Using mBJ in VASP, we look for the strain along [001] under uniaxial stress at which the band gap of SnSiO4 (I4_1md) comes to 3.757 eV, with a tolerance of 0.010 eV. The calculations use crystal structures that we relax beforehand with PBE. Only the settings -0.5, 0, +0.5 and +1 % are open to us for calculations.

The first run, at 0 %, gives 3.825 eV. This is too high, and one run does not show which way to move, so we make a second run at +1 %. It gives 3.697 eV. From a linear estimate based on the last two runs, we expect the target near +0.53 %. We run at +0.5 %, the closest available setting, and obtain 3.761 eV. This meets the target of 3.757 eV within the tolerance, and the search finishes after three runs.

Here are all the runs described above, listed from first to last:

| strain (%) | band gap (eV) |
|---|---|
| 0 | 3.825 |
| 1 | 3.697 |
| 0.5 | 3.761 |